One candidate at a time, PBEsol+D3(BJ) calculations in GPAW give the ionisation energy of 8 sheets that contain chlorine, until one reaches 7.905 eV within 0.020 eV. The underlying structures come from a prior relaxation with PBE+D3(BJ).

Each candidate's band gap, as obtained in earlier calculations, is given in the table.

| candidate | form | band gap (eV) |
|---|---|---|
| Cd2HgCl6 | single layer | 2.9 |
| BiClO | 3 layers | 2.5 |
| AlCl3 | 3 layers | 5.2 |
| ZnCd2Cl6 | 2 layers | 3.7 |
| CaCdCl4 | single layer | 4.0 |
| MgZnCl4 | 3 layers | 4.2 |
| Cd3HgBr3Cl5 | single layer | 2.7 |
| LiBiBr2Cl2 | 5 layers | 2.5 |

For sheets that contain chlorine, earlier results show band gaps and ionisation energies rising together in most cases, and the choice of candidates follows this. BiClO comes first and gives 7.481 eV. The result is too low. Next is ZnCd2Cl6, whose band gap is larger (3.7 eV), giving 7.886 eV. The result meets the target of 7.905 eV within tolerance, and the search ends with this crystal after two runs.